### Search for a target Debye temperature in a set of crystals of two elements

Among 13 crystals of two elements, a crystal with a Debye temperature of 249.82 K, within 40.00 K, is sought. The candidates are calculated individually with PET-MAD-S 1.6 in UPET. Earlier calculations provide the mean nearest-neighbour distance for every candidate, as given in the following table.

| candidate | mean nearest-neighbour distance (Å) |
|---|---|
| MgCd3 (Cu3Au type) | 3.1034 |
| SiC (wurtzite) | 1.8852 |
| Nb2Ru (I4/mmm) | 2.7769 |
| RhMo3 (Pm-3n) | 2.5504 |
| Sc4C3 (R-3m) | 2.1912 |
| InI (CsCl type) | 3.6597 |
| LiCl (rock salt) | 2.5601 |
| GaAs (wurtzite) | 2.4554 |
| PdSi (P2_13) | 2.5381 |
| BP (zinc blende) | 1.9660 |
| WS3 (P6/mmm) | 2.3308 |
| MoH2 (fluorite) | 1.9023 |
| ZrAg5 (P4/mmm) | 2.9066 |

Earlier results for crystals of two elements show that those with a larger mean nearest-neighbour distance mostly have a lower Debye temperature. This relation guides the choice of the next candidate. The first result, for WS3, is 336.57 K. The value lies above the target. Moving to a larger mean nearest-neighbour distance, the next choice is GaAs (mean nearest-neighbour distance: 2.4554 Å), with the result 322.06 K. A linear estimate places the target at a mean nearest-neighbour distance of about 3.0757 Å. The closest remaining choice, MgCd3 with 3.1034 Å, returns 161.97 K. Drawing a straight line through the last two points gives a mean nearest-neighbour distance of approximately 2.7478 Å. Among the candidates not yet calculated, Nb2Ru (2.7769 Å) is nearest, and it gives 359.57 K. From the last two results, a straight line indicates a mean nearest-neighbour distance of roughly 2.9582 Å. ZrAg5, whose mean nearest-neighbour distance of 2.9066 Å is nearest among those left, gives 225.75 K. Since the value is sufficiently close to the target of 249.82 K, this is the crystal that was being looked for. The search required five runs.